### The biaxial strain in the (010) plane at which ZrHf2NbO8 (Pmm2) reaches a target strain normal to the plane

The question here is which biaxial strain in the (010) plane gives ZrHf2NbO8 (Pmm2) a strain normal to the plane of 1.974 %, within 0.200 %. We calculate the strain normal to the plane with LDA, using GPAW. Our runs are limited to the settings -2.4, -1.2, +1.2 and +2.4 %.

At +1.2 %, our first run yields -0.907 %. The current value is too low, and a crystal that is stretched in a plane usually gets thinner across it. The next setting is therefore -1.2 %. It returns 0.942 %. A straight line through the last two runs reaches the target at about -2.5 %. The nearest available setting is -2.4 %, which gives 1.913 %. The search stops here, with three runs in total, because this value matches 1.974 % closely enough.